### Selecting, from crystals that contain gallium, a crystal of given minimum direct gap

The aim is to identify which of 11 crystals that contain gallium has a minimum direct gap of 1.3 eV, to within 0.2 eV. The minimum direct gap is calculated with PBEsol0 in VASP, one candidate at a time. The calculations were performed on crystal structures that had first been relaxed with PBEsol. Values of the mean atomic mass, available beforehand for every candidate, are collected in the table below.

\begin{tabular}{lrr}
\hline
candidate & structure & mean atomic mass (u) \\
\hline
LiGaW2O8 & P2/c & 48 \\
ScGaIn2N4 & P-42m & 50 \\
GaSb & wurtzite & 96 \\
Al2GaIn3Sb6 & P3m1 & 100 \\
GaCuW2O8 & P2 & 52 \\
GaInCu2O4 & P-3m1 & 47 \\
Y2ScGaN4 & P-42m & 44 \\
Al2GaN3 & I4/mmm & 28 \\
GaInBi2O6 & P-6m2 & 70 \\
GaP & wurtzite & 50 \\
GaIn2As3 & P3m1 & 87 \\
\hline
\end{tabular}

For crystals that contain gallium, previous results suggest that the mean atomic mass and the minimum direct gap tend to move in opposite directions: those with a higher mean atomic mass mostly have a smaller minimum direct gap. This serves as a guide in the present search. Starting with GaInCu2O4, the calculated minimum direct gap is 3.7 eV. This value is too high, so a crystal with a higher mean atomic mass is considered next: GaInBi2O6, whose mean atomic mass is 70 u. It gives 3.7 eV. Since the result exceeds the target, the next candidate is chosen with a higher mean atomic mass. This is Al2GaIn3Sb6, with a mean atomic mass of 100 u, and its calculation yields 1.1 eV. The deviation from the target lies within the tolerance. This crystal is accordingly the one sought, found after three runs.